There are 13 crystals that contain ruthenium to choose from, and the aim is a density of 7.9 g/cm³, within 0.3 g/cm³. Each candidate's density is computed separately at the PET-OMat-S level in UPET 0.3.1. The following table lists the known mean atomic mass of all candidates.

| candidate | mean atomic mass (u) |
|---|---|
| NiRhRu (I4mm) | 87.6 |
| NiRu2Mo (P-6m2) | 89.2 |
| RuTeS (Cm) | 86.9 |
| CoRuMo4 (R-3m) | 90.6 |
| Y2FeRuSi2 (P-4m2) | 65.1 |
| TaV4RuO12 (Cmmm) | 37.7 |
| Pt3RuSi3Ge (Pm) | 105.4 |
| Co5NiRu2 (P4/mmm) | 69.4 |
| HfTiRu4Si4 (P4/mmm) | 74.3 |
| Al4NiPtRu2 (P4/mmm) | 70.5 |
| AlRhRuW (P4mm) | 103.7 |
| Ta2RuW (P4/mmm) | 161.7 |
| Al4NiPtRu2 (R-3m) | 70.5 |

Among crystals that contain ruthenium, a higher mean atomic mass has generally gone together with a higher density in earlier results. The search makes use of this.

For NiRu2Mo, the first crystal calculated, the density is 10.8 g/cm³. Being too high, the result points towards a lower mean atomic mass. The choice falls on Y2FeRuSi2 (65.1 u), which gives 5.8 g/cm³. A linear estimate places the target at a mean atomic mass of about 75.2 u, and the remaining candidate nearest to it is HfTiRu4Si4, whose mean atomic mass is 74.3 u. Its result is 8.0 g/cm³. As the value lies within the tolerance of the target, this crystal is the one sought, found after three runs.